At which biaxial strain in the (0001) plane does the volume per atom of Al2GaIn9Te3Se9 (P31m) reach 29.4 Å³, within 0.1 Å³? Calculations with PBE+D3(BJ) in the unnamed code can answer this. Runs were possible at a fixed set of settings only. These were -1, 0, +1 and +2 %.

The first run is at 0 %. It gives 29.8 Å³.

It is known that stretching a crystal usually gives it more volume. With the value too high, the search turns to -1 %. The result there is 29.4 Å³. That is within the tolerance, and the search ends.